**Screening films that contain tin for a given surface energy**

We searched 14 films that contain tin for a surface energy of 0.558 J/m² within 0.040 J/m², calculating one candidate at a time with PET-OMat-S in UPET.

The table lists the mean nearest-neighbour distance of each candidate, taken from earlier calculations.

```
candidate,crystal structure,film,mean nearest-neighbour distance (Å)
Si3Sn2Pb3(11-20),P3m1,4.4 Å,2.6350
Ni3Sn4(001),C2/m,10.0 Å,2.5680
Ga3Sn(010),Cm,7.8 Å,2.6003
SiSnC2(11-20),P3m1,8.4 Å,1.9539
Ca2GeSn(010),Amm2,7.1 Å,2.9038
BeAg2SnSe4(100),I-4,11.8 Å,2.3958
HfSnO4(110),I4_1md,7.3 Å,2.0177
NiAuSn2(11-20),P-3m1,6.3 Å,2.6046
SnC(001),rock salt,9.5 Å,2.3441
NaSnP(11-20),P6_3mc,9.8 Å,2.6827
AuSnBi(11-20),P3m1,4.2 Å,2.8009
CoPdSn2(10-10),P-3m1,13.6 Å,2.6020
MnNi2Sn(110),Heusler,8.4 Å,2.5371
Cu2SnTe3(100),Imm2,4.3 Å,2.5719
```

For films that contain tin, earlier results mostly pair a larger mean nearest-neighbour distance with a lower surface energy, and this guides the search. Starting with Ga3Sn(010), the surface energy comes out as 0.224 J/m². Since the value is too low, we pick BeAg2SnSe4(100) with its smaller mean nearest-neighbour distance (2.3958 Å) and obtain 0.549 J/m². This lies close enough to the target of 0.558 J/m², which makes this crystal the answer.